The question here is which biaxial strain in the (11-20) plane gives Te (P3_221) a volume per atom of 31.65 Å³, within 0.07 Å³. It is answered by a series of PBE+D3(BJ) calculations in VASP. Calculations are available only at the settings -2, -1, 0, +1 and +2 %.

The initial run is made at 0 % and gives 32.04 Å³.

It is established that stretching a crystal usually gives it more volume. Since the value so far is too high, the search moved to -1 %, where the calculation gave 31.67 Å³. This is close enough to the target of 31.65 Å³, and the search stops.